Solution: a crystal among crystals of three elements with a set transverse speed of sound

We search 12 crystals of three elements for a transverse speed of sound of 2.018 km/s, allowing 0.100 km/s. The candidates are calculated one after another with PET-MAD-S 1.6, using UPET.

The mean atomic mass of every candidate is already known and is listed below.

```
candidate  structure  mean atomic mass (u)
Ta3VS10          P-4                 65.31
Nb12Bi3Sb       Fm-3                116.47
TiRu2Mo       P4/mmm                 86.49
Nb5MoN6        P-31m                 53.71
Al4P3N           R3m                 26.86
ScVMo2          P2/m                 71.95
NaSbN2         I-42d                 43.19
Si2GeSn5       I-42m                 90.29
SrInN       P4_2/mmc                 72.15
GaIn6Sb7         R3m                115.07
LaPd3Se4       Pm-3n                 96.76
Zn3CdTe4       P-43m                102.37
```

Among crystals of three elements, a higher mean atomic mass mostly goes with a lower transverse speed of sound, according to earlier results. We use this to choose the next candidate. First, Zn3CdTe4 is calculated. The result is 1.880 km/s. Too low. A lower mean atomic mass should help, so the next candidate is LaPd3Se4, with a mean atomic mass of 96.76 u. It gives 1.990 km/s. This crystal meets the target of 2.018 km/s within the tolerance, so it is the one we wanted.